### In search of the right pressure: the band gap of WMoO6 (Amm2)

Using GLLB-SC in GPAW 26.7.0, I looked for the pressure at which the band gap of WMoO6 (Amm2) equals 2.86 eV to within 0.01 eV. All structures were first relaxed with PBE, and the calculations start from those. I could only run the calculations at 0, 1.5, 3, 4.5 and 6 GPa, so the answer has to come from those settings.

I started at 0 GPa and got 2.97 eV. At the edge of the available range, the first setting gives a value above the target. The search is thus restricted to one side. Setting 3 GPa is tried next and yields 2.86 eV. This falls within the tolerance, and I stopped there.